Using Quantum ESPRESSO with PBEsol, we searched for the biaxial strain in the (001) plane that brought the density of HfTiPb2O6 (Fm-3m) to 9.267 g/cm³, within a tolerance of 0.010 g/cm³. Only the settings 0, +0.75, +1.5 and +2.25 % were available for the calculations.

At 0 %, the initial run resulted in 9.452 g/cm³. The value obtained so far was too high. Since stretching a crystal usually lowers its density, the search moved to +0.75 %, which gave 9.357 g/cm³.

A straight line through the last two runs reached the target at about +1.46 %. The nearest available setting, +1.5 %, gave 9.264 g/cm³. At +1.5 %, the 9.264 g/cm³ obtained met the target. The search required three runs.

The runs described above were made in the order shown below.

```
strain (%)  density (g/cm³)
0                     9.452
0.75                  9.357
1.5                   9.264
```